Target: a maximum atomic spin moment of 7.0 μB ± 0.2 μB. Candidates: 10 crystals of space group Pnma that contain silicon. Method: PBE+U, VASP, one candidate per run. For each candidate, the volume per atom is already available from previous calculations, as follows.

```
candidate  volume per atom (Å³)
Gd3CuSi2                  23.03
EuNi2Si                   16.47
CrCuSiO4                  10.80
BaFeSiO4                  15.09
CrAgSiO4                  11.67
CrAuSiO4                  11.88
SrCoSiO4                  13.71
MnSiPbO4                  14.66
MgFeSiO4                  11.07
GdIr2Si                   17.25
```

The choice is guided by earlier results for crystals of space group Pnma that contain silicon: in most of them, a larger volume per atom is accompanied by a larger maximum atomic spin moment.

The search starts with MgFeSiO4, which gives 3.8 μB. Since the value lies below the target, EuNi2Si is chosen for its larger volume per atom of 16.47 Å³. Its result is 6.7 μB. Linear estimate from the last two results: a volume per atom of about 17.03 Å³. The closest candidate left is GdIr2Si, at 17.25 Å³, which gives 6.9 μB. That identifies the crystal in question, and the search stops here.